The question is at which biaxial strain in the (001) plane the in-plane stress of TiNiSi2 (P4/mmm) reaches -11.16 GPa, within 0.90 GPa. Calculations with LDA in SIESTA answer it. Runs are possible only at the following settings: -3, -1.5, +1.5 and +3 %.

A first run at -1.5 % gives -4.88 GPa. The last result was too high. It follows from physics that more stretching needs more tensile stress. The search accordingly proceeds to -3 %. The run gives -10.89 GPa. The condition is fulfilled. No further runs are needed.